### Control of density in GaBPN (P3m1) by pressure

Using VASP at the r2SCAN+rVV10 level, we search for the pressure at which GaBPN (P3m1) attains a density of 4.35 g/cm³, to within 0.02 g/cm³. No settings other than 0, 2, 4 and 6 GPa were included in the calculations.

The search begins at 0 GPa, where the value is 3.95 g/cm³. The present value is too low. Because pressure raises the density, the appropriate next setting is 2 GPa, and this yields 4.11 g/cm³. Although the last step approached the target, it fell short, so a run further on, at 4 GPa, is made. This yields 4.24 g/cm³. A straight line through the last two runs reaches the target at approximately 5.7 GPa. The nearest available setting, 6 GPa, gives 4.34 g/cm³. The target is reproduced within the tolerance, and the search terminates at this point.

For reference, the complete set of runs is given below in order of execution.

<table>
<tr><th>pressure (GPa)</th><th>density (g/cm³)</th></tr>
<tr><td>0</td><td>3.95</td></tr>
<tr><td>2</td><td>4.11</td></tr>
<tr><td>4</td><td>4.24</td></tr>
<tr><td>6</td><td>4.34</td></tr>
</table>